**Which of the films with (0001) faces had the wanted ionisation energy**

The goal was to find, among 11 films with (0001) faces, a crystal with an ionisation energy of 4.591 eV, give or take 0.100 eV. Candidates were calculated one by one with PBEsol in Quantum ESPRESSO. The mean nearest-neighbour distance of the candidates had been calculated before, and the values appear in the table below.

| candidate | crystal structure | film | mean nearest-neighbour distance (Å) |
|---|---|---|---|
| Sc2O3(0001) | R-3c | 9.4 Å | 2.017 |
| TiNiO3(0001) | R-3 | 9.0 Å | 1.840 |
| Si3Br(0001) | – | 10 Å, H-capped, Br at the surface | 2.284 |
| KMo3Te3(0001) | P6_3/m | 4.6 Å | 2.759 |
| Bi2O3(0001) | R-3c | 6.9 Å | 2.176 |
| Na3Bi(0001) | P6_3/mmc | 4.8 Å | 3.101 |
| ZnSnO3(0001) | R-3 | 18.7 Å | 2.003 |
| LiNbO3(0001) | R-3 | 14.2 Å | 1.922 |
| InCu3O2(0001) | R-3m | 6.5 Å | 1.916 |
| TlMo3Te3(0001) | P6_3/m | 9.1 Å | 2.762 |
| CdSnO3(0001) | R-3 | 10.0 Å | 2.085 |

For films with (0001) faces, earlier results suggested that a larger mean nearest-neighbour distance usually meant a lower ionisation energy, so the search followed that lead.

1. Si3Br(0001) was calculated first. Its ionisation energy came to 5.070 eV.
2. With the result too high, the next pick was KMo3Te3(0001), whose mean nearest-neighbour distance was larger at 2.759 Å. It gave 4.522 eV.

With that result, the search had found its crystal after two runs.